Calculations at the PBEsol (shifted to the DSH gap) level with VASP were used to find the share of Ag replaced by Na for which the extinction coefficient at 193 nm of AlAg2BS4 (I-4) equals 1.4 to within 0.1. No runs are possible at settings other than 0, 25, 50, 75 and 100 %.

A first run at 100 % gave 0.6. The first run was performed at an end of the range of settings and fell short of the target. The remaining candidates therefore lay on one side only, and the calculation was repeated with 50 %, giving 1.0.

The target is reached at about 0 % according to a straight line through the last two results. At 0 %, the closest available setting, 1.6 was found. A linear estimate based on the last two results places the target near 17 %. The closest available setting is 25 %, at which 1.4 was obtained. Agreement within the tolerance was thereby reached after four runs, and the search was ended.